For AlB7N8 (Cm), the biaxial strain in the (001) plane that brings the volume per atom to 6.59 Å³ within 0.01 Å³ was sought through calculations with CHGNet 0.3.0 in the chgnet package. Only the values 0, +1, +2 and +3 % can be sampled in the calculations.

The calculation at 0 %, the first of the series, gave 6.42 Å³. Because stretching a crystal usually gives it more volume, a value that is too low indicates on which side the next setting should lie. Accordingly, +1 % was tried, with a result of 6.51 Å³. A straight line through the last two runs reaches the target at about +1.9 %. The nearest available setting, +2 %, gave 6.60 Å³. The value agrees with the target of 6.59 Å³ within the tolerance, and the search was therefore stopped after three runs.